The electron affinity of films with (010) faces that contain chlorine and the search for a target value

The search is among 11 films with (010) faces that contain chlorine. The target is an electron affinity of 4.0 eV, within 0.1 eV. Calculations are made singly, with HSE06@PBE in GPAW. Before these calculations, the structures had been relaxed with PBEsol. For each candidate, band gap has already been calculated. The results are given in the table.

| candidate | crystal structure | film | band gap (eV) |
|---|---|---|---|
| AgBi2S3Cl(010) | P2_1/m | 7.9 Å | 1.9 |
| K3Se2Cl3O7(010) | – | 8 Å, Se at the surface | 3.5 |
| KClO3(010) | – | 8 Å, O at the surface | 6.8 |
| K3S2Cl3O7(010) | – | 8 Å, S at the surface | 4.7 |
| Sr2CN2Cl2(010) | C2/m | 4.2 Å | 4.3 |
| ZnCl2(010) | Pna2_1 | 15.6 Å | 5.1 |
| BaPCl(010) | Cc | 4.7 Å | 2.0 |
| K4NaCl5(010) | Immm | 6.2 Å | 6.1 |
| SrCl2(010) | Pnnm | 13.3 Å | 6.4 |
| PbCl2(010) | Pnma | 4.5 Å | 4.1 |
| Li4BrCl3(010) | C2/m | 9.1 Å | 5.9 |

Among films with (010) faces that contain chlorine, a larger band gap has mostly been found together with a smaller electron affinity. The choice of candidates is guided by this.

The first candidate is K3S2Cl3O7(010). Its electron affinity comes out as 2.3 eV. This is too low. So a crystal with a smaller band gap is taken next: BaPCl(010), with 2.0 eV. It gives 2.2 eV. The result for BaPCl(010) moved away from the target. This goes against the rule of thumb. So the band gap is not all that counts. The search is continued. Since the value is too low, a candidate with a smaller band gap is chosen. AgBi2S3Cl(010) (1.9 eV) gives 4.0 eV. The crystal sought has therefore been found.